At which pressure does the mean nearest-neighbour distance of Ti3Bi4O12 (I4/mmm) reach 2.0308 Å, within 0.0010 Å? We answer this with calculations using r2SCAN in VASP 6.6.1. Only a fixed set of settings is available. These are 0, 2.5, 5 and 7.5 GPa.

The first run is at 7.5 GPa. It gives 2.0174 Å. Our value is too low. It is known that pressure usually brings the atoms closer together. This points to 5 GPa as the next setting. With 5 GPa, the value is 2.0238 Å. A linear estimate from the last two runs points to about 2.3 GPa. We take the nearest setting, 2.5 GPa. The result is 2.0308 Å. This value is close enough to the target. No further runs are needed.